Here is how I found the biaxial strain in the (010) plane at which VW2MoS8 (Pmm2) has an in-plane stress of 4.130 GPa, to within 0.400 GPa. All runs were done with LDA in SIESTA 5.4.2. Bear in mind that the calculations can be set up at -1.5, -0.75, +0.75 and +1.5 % and at no other settings.

The first run, at -1.5 %, gave -4.664 GPa.

The value so far was too low, and since more stretching needs more tensile stress, the next setting had to lie on the side that corrects this. I chose +0.75 %, which gave 2.244 GPa.

From a linear estimate based on the last two runs, the target should lie near +1.36 %, so I went to the nearest available setting, +1.5 %, and got 4.297 GPa.

Since this lies within the tolerance, the search was complete after three runs.